Selection of crystals of space group R3m that contain nitrogen with a given effective electron mass

This section looks for an effective electron mass of 0.30 mₑ, to within 0.02 mₑ, among 10 crystals of space group R3m that contain nitrogen. The effective electron mass of each candidate is computed separately with PBEsol in VASP.

The table below lists the minimum direct gap of each candidate from earlier calculations.

\begin{tabular}{lr}
\hline
candidate & minimum direct gap (eV) \\
\hline
Sc2Al2GaN5 & 2.8 \\
SrSnNCl & 1.6 \\
SrCdNF & 0.6 \\
AgCNO & 1.7 \\
Al2Ga3N5 & 2.3 \\
YAlGa2N4 & 1.4 \\
Al4GaN5 & 3.1 \\
Y2ScGaN4 & 1.3 \\
Ge2SiN4 & 1.9 \\
ScAl2InN4 & 2.4 \\
\hline
\end{tabular}

Since earlier results for crystals of space group R3m that contain nitrogen mostly pair a larger minimum direct gap with a larger effective electron mass, the candidates are chosen accordingly. For the first candidate, Sc2Al2GaN5, the effective electron mass comes out as 1.30 mₑ. This lies above the target. With its smaller minimum direct gap of 0.6 eV, SrCdNF is calculated next and gives 0.27 mₑ. This lies below the target. With its larger minimum direct gap of 1.3 eV, Y2ScGaN4 is calculated next and gives 0.29 mₑ. This crystal meets the target of 0.30 mₑ within the tolerance, and the search stops.